Finding the pressure that brings LiCoO2 (R-3m) to a chosen shear modulus

This search asks which pressure gives LiCoO2 (R-3m) a shear modulus of 119 GPa, to within 1 GPa. Each step is a PBEsol calculation in VASP. We can compute the crystal only at 0, 5, 10 and 15 GPa.

At 0 GPa, the calculation returns 92 GPa. The search starts at an extreme setting, and the value there is too low. That leaves only one direction to go. Setting 10 GPa comes next and yields 111 GPa. A straight line through the last two runs reaches the target at about 14.2 GPa. The nearest available setting is 15 GPa, and it gives 119 GPa. This one is within the tolerance, and the search finishes.